To identify which of 13 crystals of three elements has a shear modulus of 50.9 GPa, within 2.0 GPa, candidates are calculated singly with PET-OMat-S in UPET 0.3.1.

The mean nearest-neighbour distance of each candidate is known from earlier calculations and is listed below.

\begin{tabular}{lrr}
\hline
candidate & structure & mean nearest-neighbour distance (Å) \\
\hline
Zn2Al3Ni5 & P4/mmm & 2.49 \\
Ga5BiSb4 & Cm & 2.70 \\
In5SbAs4 & I-4m2 & 2.71 \\
TiPt6Si2 & P-6 & 2.52 \\
CrCd2O4 & I4/mmm & 2.01 \\
MnNi6Pt & Pmm2 & 2.52 \\
MgSnTe2 & R-3m & 3.06 \\
TaMoN & R3m & 2.16 \\
LaNi2Cu3 & Cmmm & 2.55 \\
Cu3AgPt & Cm & 2.57 \\
NbSi3N4 & Pm-3m & 2.17 \\
Mn3Co3Pt2 & P-4m2 & 2.59 \\
Al5FeCu4 & P4/mmm & 2.54 \\
\hline
\end{tabular}

The choice of candidates follows a trend seen in earlier results for crystals of three elements, where a larger mean nearest-neighbour distance mostly goes with a lower shear modulus. The search starts with Ga5BiSb4, which gives 26.7 GPa. The value lies below the target, so Zn2Al3Ni5, whose mean nearest-neighbour distance is smaller at 2.49 Å, is calculated next. It gives 51.2 GPa. This crystal therefore meets the criterion, and the search stops after two runs.